Al2NiCuRu2 (P4mm): vary pressure until the mean nearest-neighbour distance is 2.5165 Å (tolerance 0.0040 Å). Calculated with r2SCAN using VASP. Runs are available only at 0, 5, 10 and 20 GPa.

First run at 5 GPa gives 2.5061 Å.

Because pressure usually brings the atoms closer together, a value that is too low calls for a step toward 0 GPa. Run at 0 GPa: 2.5259 Å. The two neighbouring settings 0 GPa and 5 GPa bracket the target of 2.5165 Å, yet both results are outside the tolerance, so the search stops here. Nearest result: 2.5259 Å, for 0 GPa. Linear estimate of where the target would be reached: 2.4 GPa.